Determination of the pressure that yields a prescribed volume per atom in Si5Ge2C5 (Cm)

At which pressure does the volume per atom of Si5Ge2C5 (Cm) come to 12.6 Å³, within 0.1 Å³? This is determined below with PBE in the unnamed code. The settings considered here are restricted to 0, 1.5, 3 and 4.5 GPa.

An initial run is made at 0 GPa and results in 13.0 Å³. It is known that pressure lowers the volume per atom. With the current value too high, the calculation was therefore repeated at 3 GPa, which yielded 12.8 Å³.

Since the target was approached but not reached, the setting is moved further, to 4.5 GPa, resulting in 12.6 Å³. With this value, the target of 12.6 Å³ is met within the tolerance, so the search was ended after three runs.